## Search over strain along [0001] under uniaxial stress for a target basal-plane phonon-limited resistivity at 300 K in WC (WC type)

Using PBEsol in the unnamed code, the strain along [0001] under uniaxial stress is varied until the basal-plane phonon-limited resistivity at 300 K of WC (WC type) lies within 0.2 μΩ cm of 8.8 μΩ cm. The available settings were limited to -2.4, -1.2, 0, +1.2 and +2.4 %.

A first run is made at 0 % and gives 11.1 μΩ cm.
This is too high, and one run does not show which way to go, so a second run is made at -2.4 %. It gives 8.7 μΩ cm.
Here the target of 8.8 μΩ cm is met within the tolerance, after two runs in total.